Runs with r2SCAN in VASP 6.6.1 were used to locate the biaxial strain in the (010) plane at which the density of AuSn4 (Ccce) equals 8.65 g/cm³ to within 0.01 g/cm³. Runs are restricted to the following settings: -0.75, 0, +0.75 and +1.5 %.

I started at 0 %, which gives 8.74 g/cm³.

So far the value is too high. The next setting follows from the fact that stretching a crystal usually lowers its density, which points to +1.5 %. Its result is 8.65 g/cm³. With this result inside the tolerance, the search is complete after two runs.